The volume per atom of ScAlN2 (P4/mmm) as a function of biaxial strain in the (001) plane

Calculations with HSE06, done in VASP, are used to find the biaxial strain in the (001) plane at which the volume per atom of ScAlN2 (P4/mmm) comes to 9.995 Å³, within a tolerance of 0.030 Å³. For reference, the available settings are -2.4, -1.2, 0, +1.2 and +2.4 %, and no others.

Starting at -2.4 %, the calculation gives 9.680 Å³. It is known that stretching a crystal usually gives it more volume. With the current value too low, the next setting to try is -1.2 %, which yields 9.831 Å³. A linear estimate based on the two most recent runs points to about +0.1 %. Running at the nearest setting, 0 %, gives 9.987 Å³. With this, the target of 9.995 Å³ is reached within the tolerance, and no further runs are needed.